### Finding the share of Os replaced by Ru that gives Al2Os (I4/mmm) a chosen volume per atom

We look for the share of Os replaced by Ru that gives Al2Os (I4/mmm) a volume per atom of 13.716 Å³, within 0.005 Å³, using PBEsol calculations in VASP. The available runs cover 0, 25, 50, 75 and 100 % and nothing in between.

Starting from 75 %, the calculation gives 13.707 Å³.

This falls short of the target, but with only one result the direction is unclear. A second run at 25 % gives 13.758 Å³.

The target lies between the results at 25 % and 75 %, so the next run goes to 50 %, between the two. It gives 13.733 Å³.

No setting reaches the target of 13.716 Å³. It lies between the results for the neighbouring settings 50 % and 75 %, but neither is within the tolerance. The closer of the two is 75 %, with 13.707 Å³, and a straight line between the two results meets the target at about 66 %.

Listed below, in order of execution, are the runs that the text has just walked through.

```
share replaced (%)  volume per atom (Å³)
75                                13.707
25                                13.758
50                                13.733
```